Exercise: choosing from crystals that contain phosphorus by band gap

The exercise asked which of 9 crystals that contain phosphorus had a band gap of 0.46 eV, within 0.04 eV. The band gap was calculated with PBEsol in GPAW 26.7.0 with local orbitals, one candidate at a time. The structures used here had first been relaxed with a different method, PBE. We already had the mean atomic mass for all candidates, as shown in the table.

| candidate | structure | mean atomic mass (u) |
|---|---|---|
| NaLiNbPS6 | R3 | 34.6 |
| Au2GeP2 | Cmcm | 105.7 |
| MnCoPI | P3m1 | 67.9 |
| AlGa3As2P2 | Pmm2 | 56.0 |
| Ga5SbP4 | Imm2 | 59.4 |
| Sc2BeP2Se | P-6m2 | 40.0 |
| Al2AsP | Cm | 40.0 |
| KAg2PS4 | I-42m | 51.8 |
| Ga4Sb2AsP | P1 | 78.5 |

The choice was guided by earlier results for crystals that contain phosphorus: among them, a higher mean atomic mass mostly came with a smaller band gap. The search started with Au2GeP2. Its band gap was 0.00 eV. The last value fell short of the target, so Ga4Sb2AsP, with its lower mean atomic mass of 78.5 u, was calculated next, giving 0.00 eV. Since the value was below the target, the search moved to a lower mean atomic mass with Ga5SbP4, at 59.4 u, which gave 0.47 eV. This crystal fell within the tolerance, so the search was complete after three runs.